The goal is a maximum atomic spin moment of 1.09 μB, within 0.01 μB, for V3MoSe8 (C2/m), and the setting we vary is the biaxial strain in the (001) plane. All runs use PBEsol in GPAW 26.7.0. The settings open to us are -2.4, -1.6, -0.8 and 0 %, and no runs are possible in between.

Starting from 0 %, the result is 1.13 μB. The first run used the setting at the very end of the range, and its result came out too high. That leaves only the settings on one side of it, so the next run used −1.6 %, which gave 1.05 μB.

Drawing a straight line through the last two results puts the target near −0.80 %, so we run at −0.8 %, the closest setting available, and get 1.09 μB. This meets the tolerance, and the search is finished.

Below, each run mentioned in the text appears once, in the same order as it was made.

```
strain (%)  max. spin moment of an atom (μB)
0                                       1.13
−1.6                                    1.05
−0.8                                    1.09
```